The question is: what share of Al replaced by Ga brings the lattice parameter a of Al2O3 (C2/m) to 12.190 Å, to within 0.020 Å? The calculations use PET-OMAD-S+D3(BJ) in UPET 0.3.1. Only the following settings can be used in a run: 0, 25, 50, 75 and 100 %.

The first setting tried is 50 %, which gives 11.939 Å. Too low. A single run does not say which way to change the setting, so the next run is at 25 %. It gives 11.823 Å. That step was in the wrong direction. A run at 100 %, on the other side, gives 12.195 Å. The result meets the target of 12.190 Å within the tolerance. The search stops here. Interpolated between the runs, the setting that gives exactly 12.190 Å is about 99.0 %.

All runs from this section are collected in the following table, in the order they were carried out.

```
share replaced (%)   a (Å)
50                  11.939
25                  11.823
100                 12.195
```